Aim: find the biaxial strain in the (001) plane at which the mean nearest-neighbour distance of CrMo2N3 (Cmc2_1) reaches 2.1021 Å, within 0.0020 Å. Calculations with r2SCAN in the unnamed plane-wave code answer this. Calculations can be done at -1.2, 0, +1.2 and +2.4 % and at no other setting.

Run 1 is at 0 %. It gives 2.0879 Å. The value is too low. We know that stretching a crystal usually moves its atoms apart. So we move to +1.2 %. The result is 2.1012 Å. This matches 2.1021 Å within the tolerance. The search stops after two runs.